Selecting among lutetium-doped crystals by change in volume per atom

We seek, among 8 lutetium-doped crystals, a crystal whose change in volume per atom is -0.50 %, to within 0.09 %. Candidates are calculated one after another with PBEsol in the unnamed plane-wave code. The following table gives the distance to the site's neighbours of the candidates. The values come from earlier calculations.

```json
[
  {"candidate": "Pt", "crystal structure": "fcc", "defect": "Lu-doped, cell of 36 atoms", "mean distance to neighbours (Å)": 2.79},
  {"candidate": "CaMgZn4As4", "crystal structure": "P2/m", "defect": "Lu-doped, cell of 40 atoms", "mean distance to neighbours (Å)": 2.87},
  {"candidate": "SrSiO3", "crystal structure": "cubic perovskite", "defect": "Lu-doped, cell of 40 atoms", "mean distance to neighbours (Å)": 2.52},
  {"candidate": "LaIr3Ge2", "crystal structure": "P6/mmm", "defect": "Lu-doped, cell of 36 atoms", "mean distance to neighbours (Å)": 3.36},
  {"candidate": "PbTiO3", "crystal structure": "P4mm", "defect": "Lu-doped, cell of 40 atoms", "mean distance to neighbours (Å)": 2.13},
  {"candidate": "YC2", "crystal structure": "I4/mmm", "defect": "Lu-doped, cell of 24 atoms", "mean distance to neighbours (Å)": 2.56},
  {"candidate": "YB4", "crystal structure": "P4/mbm", "defect": "Lu-doped, cell of 40 atoms", "mean distance to neighbours (Å)": 2.79},
  {"candidate": "PbTe", "crystal structure": "rock salt", "defect": "Lu-doped, cell of 32 atoms", "mean distance to neighbours (Å)": 3.07}
]
```

Among lutetium-doped crystals, a larger distance to the site's neighbours has in earlier results mostly gone together with a smaller change in volume per atom. The search draws on this tendency.

The search starts with Lu-doped SrSiO3. The result is 1.45 %.

Since the value is too high, the next candidate should have a larger distance to the site's neighbours. For Lu-doped CaMgZn4As4 (2.87 Å), the result is -0.53 %.

This value is close enough to the target of -0.50 %. The search among the crystals ends here.